The target is an in-plane stress of −0.558 GPa for Cs6ZnSnS6 (Cm), within 0.070 GPa. We calculate with PBEsol in VASP 6.6.1 to locate the biaxial strain in the (100) plane that gives it. Runs are available at -2.4, -1.2, +1.2 and +2.4 % and at no other setting.

Our first run uses −1.2 % and returns −0.328 GPa.

With the value too high, the study turns to the side that the physics favours, because more stretching needs more tensile stress. It runs −2.4 % and obtains −0.691 GPa. Between −2.4 % and −1.2 %, two adjacent settings, the result passes through −0.558 GPa. Neither setting comes within the tolerance, and the search ends here. −2.4 % lies closest with −0.691 GPa. A straight line through both results meets the target at about −2.0 %.